The thickness of a film with (010) faces is varied until the calculated mean nearest-neighbour distance of LiBO2 (P2_1/c) comes within 0.0008 Å of 1.4841 Å. All runs use r2SCAN in VASP. Results may be obtained at 4.4, 6.6, 8.7 and 10.9 Å, but not at intermediate or other settings.

The first run, at 10.9 Å, gives 1.4863 Å. At the limit of the range the value obtained was higher than required. The search therefore moves inward to 8.7 Å, for which the calculation gives 1.4844 Å. This satisfies the tolerance. In total the search comprised two runs.